Search among 16 crystals that contain hafnium for a formation energy of -1.592 eV/atom within 0.100 eV/atom, calculating one candidate at a time with PBE in GPAW 26.7.0. Each candidate with its known mean atomic mass:

```
candidate,mean atomic mass (u)
ZrHfS4 (Imma),66.3
HfTi2CN2 (P3m1),52.4
HfNbCo4Mo2Si4 (Pm),67.6
HfCu4SnO8 (P2/m),48.5
Ba3Mg2Hf3Bi10 (Amm2),171.4
HfMoC (P3m1),95.5
ZrHfO4 (Pban),55.6
HfSiO4 (P-42_1m),45.1
HfO2 (rutile),70.2
HfTiPb2O6 (Imm2),73.7
Hf3CN2 (P-3m1),95.9
Hf2SiPbO8 (I-4m2),60.0
Mg2HfSiO6 (R3),35.1
HfS2 (I4_1/amd),80.9
HfCo6Ge6 (P6/mmm),74.5
ZrHfO4 (Pc),55.6
```

For crystals that contain hafnium, earlier results link a higher mean atomic mass mostly to a higher formation energy, which guides the next choice.

The first candidate, Mg2HfSiO6, gives -2.836 eV/atom. The result is too low, so HfO2 follows, its mean atomic mass higher at 70.2 u. Result -3.441 eV/atom. With HfO2 the result moved away from the target. So mean atomic mass is not all that counts, and the search continues. With the result below the target, the search moved to Hf3CN2, whose mean atomic mass is higher at 95.9 u, and obtained -1.492 eV/atom. This crystal meets the target of -1.592 eV/atom within tolerance. Search ends.